Which of 12 crystals that contain tin has a minimum direct gap of 1.69 eV, within 0.06 eV? We calculate the minimum direct gap one candidate at a time with LDA in GPAW 26.7.0. All structures come from a prior relaxation with PBE.

The table lists the mean atomic mass of each candidate, which is already known.

```
candidate     structure  mean atomic mass (u)
SnSiO4               P2                 35.13
Rb2SnCl6          Fm-3m                 55.82
Zn4Si2GeSnN8         P1                 38.82
SnPbO3             Amm2                 74.78
TiSnPb2O6         Fm-3m                 67.70
SnSiO4             F222                 35.13
Si2Ge3SnN8           Pm                 36.06
Li2MoSnO6            R3                 32.45
Si4SnC5            P3m1                 29.11
Sr2TiSnO6        P4/mmm                 43.78
Zn3Sn5SeS7         P3m1                 68.32
CdSn3O4              Cm                 66.57
```

For crystals that contain tin, earlier results link a higher mean atomic mass to a smaller minimum direct gap in most cases, and we pick candidates accordingly.

For Si2Ge3SnN8, the first candidate, we get 1.94 eV. Since the value is too high, we try Sr2TiSnO6, which has a higher mean atomic mass (43.78 u). It gives 2.89 eV. For Sr2TiSnO6, the value goes the wrong way, which shows that the mean atomic mass is not all that counts. Since the value is too high, we try SnPbO3, which has a higher mean atomic mass (74.78 u). It gives 1.68 eV. This is the crystal we look for, and no further candidates are needed.